The aim was to identify the pressure at which Ta3VO10 (Pm) has a lattice parameter b of 3.71 Å, within 0.01 Å. To this end, MACE-MPA-0+D3(BJ) calculations were carried out with MACE 0.3.16. Only the settings 0, 2, 4, 6 and 8 GPa could be sampled in the calculations.

The first calculation, performed at 0 GPa, yielded 3.78 Å. The value obtained so far was too high. Since pressure usually shortens the lattice parameters, the search moved to 4 GPa, which gave 3.75 Å.

A linear estimate based on the last two results places the target near 9.3 GPa. The closest available setting is 8 GPa, at which 3.71 Å was obtained. This result agrees with the target within the tolerance, so that no further runs were required.